**Finding a target density among crystals of three elements**

Here we have 11 crystals of three elements. We want one whose density is 8.9 g/cm³, give or take 0.3 g/cm³. The runs use r2SCAN in the unnamed code, one candidate at a time.

The table gives the known mean atomic mass of each candidate.

```
candidate,mean atomic mass (u)
Sc3Al2N5 (I4/mmm),25.89
Sc2AlN3 (Immm),26.49
LaTaTe4 (Cmc2_1),138.38
TiTaC2 (I4_1/amd),63.21
Co2Ni4Pt3 (C2/m),104.21
CaSeO4 (Cmcm),30.51
Lu2Ru3Si5 (Ibam),79.36
Mg2TeS (P3m1),52.07
In3BN4 (P3m1),51.41
Ti4CN2 (I4/mmm),33.07
FeCo3Ge (Cmcm),61.05
```

For crystals of three elements, earlier results link mean atomic mass and density. Where the mean atomic mass is higher, the density is mostly higher too. This helps us pick candidates.

1. We start with Co2Ni4Pt3. The result is 14.0 g/cm³.
2. Too high. We need a lower mean atomic mass, so we take In3BN4 (51.41 u). It gives 6.4 g/cm³.
3. The straight line through the last two results reaches the target at a mean atomic mass of about 68.78 u, and TiTaC2 (63.21 u) is closest among those left. It gives 9.9 g/cm³.
4. Linear estimate puts the mean atomic mass at about 59.84 u, so FeCo3Ge (61.05 u) is next. It gives 8.8 g/cm³.

So this is the crystal we were looking for.